This brief seeks the pressure that brings the change in volume per atom of CdPbS2 (I4/mcm) to -2.795 % within 0.300 %, using SevenNet-0 in SevenNet. The available settings are limited to 1.5, 3, 4.5 and 6 GPa.

Starting at 3 GPa gives -5.312 %. The value is too low. With only one run the direction is unknown, so a second run follows at 1.5 GPa, giving -2.826 %. This is within the tolerance, so the search ends.